The pressure that gives GeSb2Se4 (I-4m2) a chosen change in volume per atom

For GeSb2Se4 (I-4m2), the change in volume per atom depends on pressure. The aim is a value of −2.51 %, within 0.30 %. The calculations are done with PBEsol in VASP. The settings at which a calculation may be performed are restricted to 1.5, 3, 4.5 and 6 GPa.

The first result is −6.49 %. It comes from the run at 4.5 GPa. Too low so far. One point cannot show the trend. The next run is at 3 GPa, and it gives −4.56 %.

A linear estimate puts the target near 1.4 GPa. The nearest setting available is 1.5 GPa. There the result is −2.42 %. The target is −2.51 %, and this is within the tolerance. We stop here.